Searching crystals of space group C2/m for a target Young's modulus

The aim is to find which of 12 crystals of space group C2/m has a Young's modulus of 434 GPa to within 10 GPa. Candidates are taken one at a time and calculated with PET-OMat-S in UPET. For each candidate, the volume per atom from earlier calculations is listed here.

| candidate | volume per atom (Å³) |
|---|---|
| CsLiAu2S2 | 32.621 |
| Ga4Ni3 | 14.611 |
| Zn2CdC3N6 | 11.876 |
| Zr4Hf3N7 | 11.931 |
| AlIn2Cu3O6 | 12.768 |
| Hf2TiMoC4 | 11.309 |
| Ge6Te3Se2S | 24.467 |
| TaW2Mo | 16.501 |
| Y6ScAlN8 | 13.580 |
| Ti7C2N5 | 9.782 |
| Ta4NbCrC4 | 12.497 |
| WMo3N4 | 10.083 |

In crystals of space group C2/m, as earlier results show, the Young's modulus mostly decreases as the volume per atom becomes larger. This served as our guide in the search. First we calculate Ge6Te3Se2S and obtain 79 GPa. The last result falls short, so we go to WMo3N4, where the volume per atom is smaller (10.083 Å³). The calculation gives 538 GPa. The next candidate is chosen with a straight line through the last two results, which meets the target at a volume per atom of about 13.342 Å³. This is closest to Y6ScAlN8 (13.580 Å³), which gives 257 GPa. A linear estimate from the last two results gives a volume per atom of about 11.377 Å³. The closest remaining candidate is Hf2TiMoC4, at 11.309 Å³. It gives 440 GPa. That matches the target of 434 GPa, and the search stops after four runs.